### Tuning the density of PdPt3SiGe3 (Pm) by biaxial strain in the (010) plane

The goal is a density of 11.806 g/cm³ for PdPt3SiGe3 (Pm), within 0.020 g/cm³. We vary the biaxial strain in the (010) plane and calculate with PBE in CP2K. Calculations are available only at -1.6, -0.8, 0, +0.8 and +1.6 %.

The search begins at 0 %, with a result of 11.731 g/cm³. So far the value is too low. The next setting is -1.6 %, chosen because stretching a crystal usually lowers its density. It gives 11.892 g/cm³. A straight line through the last two runs reaches the target at about -0.75 %. The nearest available setting is -0.8 %. It gives 11.811 g/cm³. The result lies within the tolerance. The search ends after three runs.